Target: a volume per atom of 30.4 Å³ ± 0.2 Å³ for Al2Ga3Sb4As (Imm2). Runs with PBEsol in the unnamed code vary the share of Ga replaced by In until the target is met. Runs are possible only at 0, 33.3, 66.7, 83.3 and 100 %.

The first run, at 100 %, gives 30.9 Å³. The first run sits at an end of the available range, and its value is too high. This leaves settings on one side only. The next run uses 83.3 % and gives 30.3 Å³.

The value falls within the tolerance. No further run is needed. Interpolation between the runs gives about 86.1 % for exactly 30.4 Å³.